Goal: find the share of Te replaced by Se at which the electronic permittivity of MgGa2Te4 (I-4) reaches 6.913, within 0.100. We run PBEsol calculations in the unnamed plane-wave code. The only settings we can calculate are 0, 25, 50, 75 and 100 %.

We begin with 25 %, which yields 8.754. The result lies above the target. To find out which way to go, we run at 50 % and get 8.161. The last step goes the right way but not far enough. We move on to 75 % and get 7.493. From the last two runs a straight line gives roughly 97 %. We take 100 % as the nearest setting. Result: 6.852. With 6.852 at 100 %, the 6.913 target is met after four runs.